## Which pressure brings the volume per atom of AlB3PN3 (Pmm2) to a set value?

For AlB3PN3 (Pmm2), find the pressure that gives a volume per atom of 11.1 Å³, to within 0.1 Å³. You compute each setting with PBE+D3(BJ) in ABINIT. Only the settings 0, 1.5, 3 and 4.5 GPa are available for runs.

The first run, at 0 GPa, gives 11.5 Å³. The current value is too high. From physics we know that pressure lowers the volume per atom, so 3 GPa is the sensible next choice. It yields 10.7 Å³.

A straight line through the last two runs reaches the target at about 1.5 GPa. The nearest available setting is 1.5 GPa, which gives 11.0 Å³. That meets the target within the tolerance. The search ends here, after three runs.